### Mg3AsP (Pmm2): setting the volume per atom by biaxial strain in the (010) plane

The question is which biaxial strain in the (010) plane brings the volume per atom of Mg3AsP (Pmm2) to 22.2 Å³, within 0.1 Å³. Calculations with PBEsol in VASP answer it. Runs are possible only at -3, -1.5, 0, +1.5 and +3 %.

First setting: 0 %. Result: 22.7 Å³.

So far the result is too high. Since stretching a crystal usually gives it more volume, the next setting is -1.5 %. It gave 22.2 Å³.

The value falls inside the tolerance. The search took two runs in all.